Calculations with PBE in VASP are used to identify which of 9 crystals of three elements has a minimum direct gap of 0.8 eV, within 0.1 eV. The candidates are treated one at a time. All values refer to crystal structures that had been relaxed with PBEsol in an earlier step.

For all candidates, the mean atomic mass is available beforehand. The values are as follows.

```
candidate	structure	mean atomic mass (u)
Zn3CdS4	P3m1	54.60
Ge6TeSe5	Cm	79.85
ZrTiO4	P-4m2	33.85
La2ReO5	P4/n	68.00
YNbO4	P2/c	40.97
Zn5Se2S3	R3m	58.10
Si3GeO8	P3m1	23.74
TiNiSi	half-Heusler	44.88
Sc2InN3	Immm	41.13
```

The choice is guided by earlier results for crystals of three elements, in which those with a higher mean atomic mass mostly have a smaller minimum direct gap.

The first candidate is TiNiSi, whose minimum direct gap comes out as 1.3 eV. With the value too high, Zn3CdS4 is chosen next for its higher mean atomic mass of 54.60 u. Its result is 1.7 eV. For Zn3CdS4, the result deviates further from the target, which the rule of thumb does not predict. Factors other than the mean atomic mass evidently contribute, and the search continues. As the value exceeds the target, the next candidate is chosen with a higher mean atomic mass. This is La2ReO5 (68.00 u), which yields 0.8 eV. This crystal is therefore the one sought, and the search ends.